For 11 crystals of four elements, the minimum direct gap is not yet known. The crystal that reaches 1.562 eV, within 0.060 eV, is located by calculating the candidates successively with PBEsol in CP2K. The crystal structures had previously been relaxed with PBE+D3(BJ), and these calculations were made on the relaxed structures.

The mean atomic mass is already known for each candidate and is listed below:

```json
[
  {"candidate": "ZrHfN2Cl2", "structure": "R3m", "mean atomic mass (u)": 61.44},
  {"candidate": "WMoSe2S2", "structure": "P-6m2", "mean atomic mass (u)": 83.64},
  {"candidate": "WMoTe2S2", "structure": "Cm", "mean atomic mass (u)": 99.85},
  {"candidate": "Y4TeSeO4", "structure": "C2/m", "mean atomic mass (u)": 62.62},
  {"candidate": "LuScBr2O2", "structure": "P4mm", "mean atomic mass (u)": 68.62},
  {"candidate": "LaNbBr2N2", "structure": "Pmm2", "mean atomic mass (u)": 69.94},
  {"candidate": "Zr2Hf2SnS10", "structure": "P-3m1", "mean atomic mass (u)": 65.25},
  {"candidate": "W2Mo2Se5S3", "structure": "P3m1", "mean atomic mass (u)": 87.55},
  {"candidate": "Mo2TeSe2S", "structure": "P-3m1", "mean atomic mass (u)": 84.92},
  {"candidate": "WMoSeS3", "structure": "P3m1", "mean atomic mass (u)": 75.82},
  {"candidate": "WMoSe2S2", "structure": "P3m1", "mean atomic mass (u)": 83.64}
]
```

The choice follows a trend seen in earlier results for crystals of four elements, in which a higher mean atomic mass mostly goes with a smaller minimum direct gap. The first candidate is Zr2Hf2SnS10, for which the minimum direct gap comes out as 1.419 eV. As the result falls short of the target, the next candidate should have a lower mean atomic mass. Y4TeSeO4, with 62.62 u, gives 1.525 eV. Its value lies within the tolerance, and this crystal is accordingly the one that was sought. The search required two runs.